The question is this. At what biaxial strain in the (100) plane does the volume per atom of Ti6CN5 (C2/m) reach 9.936 Å³, within 0.020 Å³? We answer it with PBE calculations in Quantum ESPRESSO. Only a fixed set of settings is allowed: 0, +0.75, +1.5 and +2.25 %.

At +1.5 %, the starting point, the value is 9.878 Å³. The current value is too low. It is known that stretching a crystal usually gives it more volume. This points towards +2.25 %, which gives 9.980 Å³. We stop here with no setting found. Between the neighbours +1.5 % and +2.25 %, the results straddle 9.936 Å³. Neither is within the tolerance. +2.25 % is nearest, giving 9.980 Å³. A straight line through both results hits the target at around +1.93 %.